Finding the biaxial strain in the (0001) plane that gives ZrSe2 (CdI2 type) a chosen volume per atom

The aim here is to find the biaxial strain in the (0001) plane that gives ZrSe2 (CdI2 type) a volume per atom of 24.34 Å³ within 0.06 Å³. All calculations were done with PBE+D3(BJ) in VASP. Only -1, 0, +1 and +2 % can be used as settings.

I started at -1 %, which gives 23.95 Å³. The value so far is too low. Since stretching a crystal usually gives it more volume, I moved to 0 %, which gave 24.37 Å³. That is close enough to the target of 24.34 Å³, and no further runs were needed. An interpolation between the runs places exactly 24.34 Å³ at about -0.07 %.